### Finding the strain along [0001] under uniaxial stress that gives Al4Pt3Ir (R3) its wanted volume per atom

For Al4Pt3Ir (R3), we search for the strain along [0001] under uniaxial stress that brings the volume per atom to 14.74 Å³, within 0.01 Å³. Each run uses PBE in the unnamed plane-wave code. Only the settings -2, -1, 0, +1 and +2 % are available for a run, and the search stays within them.

We start at −1 % and obtain 14.69 Å³.

So far the value is too low. We know that stretching a crystal usually gives it more volume. This points to 0 % as the next setting, and it yields 14.73 Å³. The result falls within the tolerance, which completes the search.